The task is to find the biaxial strain in the plane normal to [001] at which the pressure of HfN (rock salt) reaches −6 GPa, within 2 GPa. We answer this with PBEsol calculations in the unnamed code. Runs can only be done at the following settings: -3.87, -3.56, -3, -1.11 and +1.55 %.

Our starting point is −3.56 %, with a result of 21 GPa. The result so far is too high. Since stretching a crystal lowers the pressure in it, the next run uses −3 %, which gives 17 GPa.

The direction was right but the step was too small. Going on to −1.11 %, we get 6 GPa. A linear estimate from the last two runs points to about +0.95 %. We take +1.55 %, the closest available setting, and get −7 GPa. That is close enough to −6 GPa, and the search ends after four runs.